## Tuning the mean nearest-neighbour distance of GaAs (wurtzite) by biaxial strain in the (0001) plane

This section asks which biaxial strain in the (0001) plane gives GaAs (wurtzite) a mean nearest-neighbour distance of 2.428 Å, within 0.003 Å, and answers it with PBE+D3(BJ) calculations in GPAW 26.7.0. Calculations can be done at -2.4, -1.2, 0, +1.2 and +2.4 % and at no other setting.

Starting at 0 %, the result is 2.466 Å.

It is known that stretching a crystal usually moves its atoms apart. With the current value too high, the search continues at -1.2 %, which yields 2.447 Å.

A linear estimate from the last two runs puts the target at about -2.4 %. The nearest available setting, -2.4 %, gives 2.429 Å.

With this value the target of 2.428 Å is met, and no further run is needed.